**Search among films that contain germanium for a crystal with a specified work function**

We searched 14 films that contain germanium for a crystal whose work function equals 4.82 eV to within 0.05 eV, calculating one candidate at a time with r2SCAN in VASP 6.6.1. The table below gives the mean nearest-neighbour distance for each candidate, as obtained in previous calculations.

| candidate | crystal structure | film | mean nearest-neighbour distance (Å) |
|---|---|---|---|
| CoNiSi3Ge(11-20) | R3m | 3.8 Å | 2.2900 |
| TiNiGe(010) | Pnma | 5.6 Å | 2.3946 |
| SrPd2Ge2(100) | I4/mmm | 4.4 Å | 2.5810 |
| NiPdSiGe(010) | Pmc2_1 | 17.8 Å | 2.3594 |
| TiNbGe4(110) | F222 | 8.6 Å | 2.5891 |
| SiGe2C(11-20) | P3m1 | 5.3 Å | 2.0518 |
| LiPd2Ge(110) | Heusler | 6.4 Å | 2.5306 |
| GeSn(100) | C2/m | 5.4 Å | 2.6599 |
| Ti2Ni2SiGe(010) | P2_1/m | 7.3 Å | 2.3620 |
| W2MoSi4Ge2(100) | Fmm2 | 9.2 Å | 2.5311 |
| HfTa2Ge6(001) | C222 | 6.8 Å | 2.6518 |
| ZrTiSi2Ge2(100) | C2 | 6.6 Å | 2.5922 |
| Na6ZnGe2(010) | C2/m | 7.8 Å | 2.7672 |
| Co2SiGe(001) | P2_1 | 13.5 Å | 2.2899 |

Earlier results for films that contain germanium had shown a tendency for those with a larger mean nearest-neighbour distance to have a smaller work function, and the search made use of this.

For NiPdSiGe(010), the first crystal calculated, the result was 4.28 eV. Since the value fell short of the target, the next candidate had a smaller mean nearest-neighbour distance. This was SiGe2C(11-20) (2.0518 Å), which gave 5.21 eV. As the last result was too high, the search moved to a larger mean nearest-neighbour distance and took Co2SiGe(001) (2.2899 Å), giving 4.56 eV. No further candidate was calculated. Taken together, the results and the search rule indicated mean nearest-neighbour distance between 2.0518 Å and 2.2899 Å for the wanted crystal, yet no untried candidate had a value there. Of all the results, that of Co2SiGe(001) came closest, with 4.56 eV.